## Adjusting the pressure to set the lattice parameter a of BN (wurtzite)

For BN (wurtzite), we search for the pressure that brings the lattice parameter a to 2.5393 Å within 0.0010 Å. Each run is a PW91 calculation in ABINIT 10.8.3. Keep in mind that calculations can be run only at 0, 3, 6 and 9 GPa, so the answer has to be one of these settings.

Our starting point is 0 GPa, which gives 2.5527 Å. The result so far is too high, and pressure usually shortens the lattice parameters. On that basis the search continues with 3 GPa, which returns 2.5459 Å. A linear estimate from the last two runs puts the target near 5.9 GPa. We run at 6 GPa, the closest setting available, and get 2.5394 Å. With 2.5394 Å at 6 GPa, the target is met after three runs.